Among 14 crystals that contain boron, a crystal with a band gap of 3.04 eV, within 0.20 eV, is sought. Each band gap comes from a PBE+D3(BJ) calculation in Quantum ESPRESSO, done one candidate after another. The crystal structures had been relaxed with PBE before these calculations. Below, the known mean atomic mass is given for each candidate.

```
candidate,mean atomic mass (u)
B5SbP6 (Cm),30.1
AlB3N4 (R3m),14.4
GaBP2 (R3m),35.6
AlB2N3 (I-4m2),15.1
InBSbP (R3m),69.6
GaB5P6 (Cm),25.8
Al3BN4 (P-43m),18.5
Li4B2O5 (C2/c),11.8
AlB2N3 (Cm),15.1
AlInB4N6 (Cm),22.4
AlBP2 (R3m),24.9
LiBO2 (I-42d),12.4
Al3BP4 (P-43m),27.0
Al2BN3 (Immm),17.8
```

For crystals that contain boron, earlier results indicate that the band gap is mostly smaller where the mean atomic mass is higher, which informs the choice of candidate.

Starting with GaBP2, the band gap comes out as 0.49 eV. Since the result is too low, Al2BN3 is chosen for its lower mean atomic mass (17.8 u). It gives 2.30 eV. Too low. Next comes LiBO2, whose mean atomic mass is lower at 12.4 u, and it gives 7.34 eV. AlB2N3 (I-4m2) follows, as its mean atomic mass of 15.1 u is higher and the last result was too high. The result is 3.21 eV. Here the result falls within the tolerance, identifying this crystal as the one looked for.